# Picking a crystal from films that contain boron by its minimum direct gap

Which of 11 films that contain boron has a minimum direct gap of 0.7 eV, within 0.1 eV? We calculate the minimum direct gap one candidate at a time with r2SCAN in VASP.

From earlier calculations, the mean nearest-neighbour distance of each candidate is already known:

| candidate | crystal structure | film | mean nearest-neighbour distance (Å) |
|---|---|---|---|
| RbBSe3(001) | P2_1/c | 11.9 Å | 2.3219 |
| GaBN2(11-20) | P3m1 | 4.3 Å | 1.5831 |
| InBSb2(11-20) | P3m1 | 8.1 Å | 2.4110 |
| B5SbAs4(11-20) | R3m | 3.4 Å | 1.9938 |
| AlBSbN(11-20) | P3m1 | 5.1 Å | 1.7603 |
| AlB2N3(010) | Cc | 12.1 Å | 1.5069 |
| BPS4(100) | I-4 | 7.9 Å | 1.9333 |
| B3P2N(100) | Imm2 | 6.0 Å | 1.6404 |
| LiBC(11-20) | P6_3/mmc | 5.5 Å | 1.7014 |
| NaBF4(001) | Cmcm | 10.3 Å | 1.5474 |
| Al2B3As5(100) | C2 | 8.2 Å | 2.1777 |

Earlier results for films that contain boron point to a trend. A larger mean nearest-neighbour distance mostly comes with a smaller minimum direct gap, so we pick candidates accordingly.

The calculation for GaBN2(11-20), our first candidate, gives a minimum direct gap of 1.9 eV.

The value is above the target. A larger mean nearest-neighbour distance is therefore sought, and LiBC(11-20) (1.7014 Å) is calculated next, giving 1.1 eV.

A linear estimate based on the last two results gives a mean nearest-neighbour distance of about 1.7606 Å. The closest remaining candidate, AlBSbN(11-20) with 1.7603 Å, gives 0.7 eV.

After three runs, AlBSbN(11-20) turns out to meet the target, with a value of 0.7 eV.